# Searching crystals that contain germanium for a wanted minimum direct gap

The question is which of 10 crystals that contain germanium has a minimum direct gap of 1.217 eV, within 0.040 eV. The minimum direct gap is calculated for one candidate at a time with PW91 in PySCF. The crystal structures had been relaxed with PBEsol before these calculations.

For all candidates the mean atomic mass is known in advance:

```
candidate         mean atomic mass (u)
GePbSeS (Pmc2_1)                    98
HfGeO4 (Cmmm)                       53
TiGeO4 (Cmmm)                       31
GeSnTeSe (R3m)                      99
Si5Ge (P3m1)                        36
Si5Ge3 (P-43m)                      45
Ge3C5 (P-43m)                       35
SiGe (P3m1)                         50
GeO2 (rutile)                       35
SiGe (R-3m)                         50
```

Earlier results for crystals that contain germanium show that those with a higher mean atomic mass mostly have a smaller minimum direct gap. This guides the choice of the next candidate.

Starting with SiGe (R-3m), the minimum direct gap is 0.509 eV.

Too low, so I pick TiGeO4, whose mean atomic mass is lower at 31 u. Its result is 1.203 eV.

So this is the crystal that fits the target of 1.217 eV. The search ends after two runs.